The biaxial strain in the (001) plane that gives CsPbCl3 (cubic perovskite) a chosen volume per atom

Calculations with PBEsol, run in VASP, were used to find the biaxial strain in the (001) plane that brings the volume per atom of CsPbCl3 (cubic perovskite) to 35.1 Å³, allowing a deviation of 0.1 Å³. Calculations for this entry are available only at -1, -0.5, 0, +0.5 and +1 %.

A first calculation at 0 % returns 35.4 Å³.

So far the result is too high. It is known that stretching a crystal usually gives it more volume, so -0.5 % is the natural next step, and it gives 35.1 Å³.

This meets the target of 35.1 Å³ within the tolerance, and the search is complete.